For SiO2 (P4_12_12), the share of Si replaced by Ge giving a density of 3.1 g/cm³ within 0.1 g/cm³ is located with PBEsol calculations in VASP 6.6.1. Calculations can be carried out only at 0, 25, 50, 75 and 100 %.

A first run is made at 75 %, giving 3.5 g/cm³. Too high. A second run at 100 % is needed to establish the direction and gives 3.9 g/cm³. The linear estimate based on the last two runs is 50 %. Taking the nearest available setting, 50 %, yields 3.1 g/cm³. This is within the tolerance, and the search ends.